Among 11 crystals that contain magnesium, a crystal with an effective hole mass of 1.07 mₑ, within 0.06 mₑ, was sought. Candidates were calculated one after another using LAK in VASP 6.6.1.

For each candidate, band gap was available from earlier calculations and is shown here.

| candidate | structure | band gap (eV) |
|---|---|---|
| MgSe | rock salt | 2.6 |
| MgO | P4_2/mnm | 4.3 |
| Mg3CdSeS3 | Amm2 | 2.8 |
| MgO | rock salt | 5.9 |
| MgSiN2 | I-42d | 4.5 |
| Sr4MgCdSi4O14 | P-4 | 4.5 |
| Mg4SeO3 | Pm-3m | 4.2 |
| MgS | wurtzite | 4.6 |
| MgZnSe2 | P-4m2 | 2.7 |
| SrMgS2 | R-3m | 3.4 |
| La2MgO4 | I4/mmm | 3.0 |

Candidates were picked using a trend seen in earlier results for crystals that contain magnesium, where those with a larger band gap mostly showed a larger effective hole mass.

The search began with MgSe, whose effective hole mass came out as 0.44 mₑ.

Being too low, the value called for a crystal with a larger band gap. SrMgS2, at 3.4 eV, was chosen and gave 0.55 mₑ.

Since the last result fell short of the target, MgO (P4_2/mnm) was tried next, as its band gap of 4.3 eV was larger. It gave 2.05 mₑ.

Since the last result exceeded the target, Mg4SeO3 was tried next, as its band gap of 4.2 eV was smaller. It gave 0.73 mₑ.

Outcome of the search: no match. Following the results and the rule used to choose candidates, the band gap of the wanted crystal was expected to lie between 4.2 eV and 4.3 eV. No untried candidate was in that window. The closest value, 0.73 mₑ, came from Mg4SeO3.